Candidates are drawn from 8 crystals of space group R3m, and for each in turn the effective electron mass is calculated with WC in SIESTA. The aim is a value of 0.85 mₑ, within 0.02 mₑ. The crystal structures had previously been relaxed with r2SCAN.

The table below lists the band gap for each candidate, taken from earlier calculations.

```
candidate   band gap (eV)
Al2Ga2InN5           1.07
MgScGaO4             3.21
ScGe3H3O6            1.87
Al2GaIn2P5           1.15
MgZn4Te5             1.35
Zn5Te4Se             0.82
ZnIn4P4S             0.58
ScGe3H3S6            1.14
```

Earlier results for crystals of space group R3m show that those with a larger band gap mostly have a larger effective electron mass. This guides the choice of candidate.

1. For ZnIn4P4S, the first candidate, the effective electron mass comes out at 0.06 mₑ.
2. With the result below the target, ScGe3H3O6 follows, having a band gap of 1.87 eV, which is larger. Its result is 0.86 mₑ.

As the value meets the target of 0.85 mₑ within the tolerance, the search ends with this crystal.